### The volume per atom of MoSiC2 (P6_3mc) as a function of biaxial strain in the (0001) plane: locating the target

For MoSiC2 (P6_3mc), we are looking for the biaxial strain in the (0001) plane that gives a volume per atom of 11.333 Å³ within 0.030 Å³. Each run is a MACE-MPA-0 calculation in MACE 0.3.16. Runs are only possible at -2, -1, 0, +1 and +2 %.

First up is the run at 0 %, which gives 11.637 Å³. Our current value is too high, and stretching a crystal usually gives it more volume. That tells us which side to search, so the next setting was -2 %, giving 11.351 Å³. We are now within the tolerance of the target, so no further runs are needed. In total the search took two runs.